# On the biaxial strain in its plane needed for a given mean nearest-neighbour distance in CrCl3 (single layer)

To find the biaxial strain in its plane that brings the mean nearest-neighbour distance of CrCl3 (single layer) to 2.334 Å within 0.001 Å, runs with PBEsol in VASP 6.6.1 are made at several settings. Runs could be performed at 0, +1, +2 and +3 % and at no other settings.

The first run, at 0 %, gives 2.323 Å. The value so far was too low. Since stretching a crystal usually moves its atoms apart, the next run moved to +1 %, which gave 2.329 Å. The last two runs, joined by a straight line, point to about +1.8 %. The closest available setting, +2 %, gives 2.335 Å. The result falls within the tolerance, which concluded the search.